The question is at which strain along [001] under uniaxial stress the density of Ba2LaNbO6 (C2/m) reaches 6.266 g/cm³, within 0.005 g/cm³. I answered it with vdW-DF-cx calculations in SIESTA 5.4.2. The set of possible settings is fixed: -1.5, 0, +1.5 and +3 %.

Starting at 0 %, the result is 6.236 g/cm³.

So far the value is too low. The next setting follows from the fact that stretching a crystal usually lowers its density, which points to -1.5 %. Its result is 6.264 g/cm³. The value is acceptably close to 6.266 g/cm³, so no further runs are needed.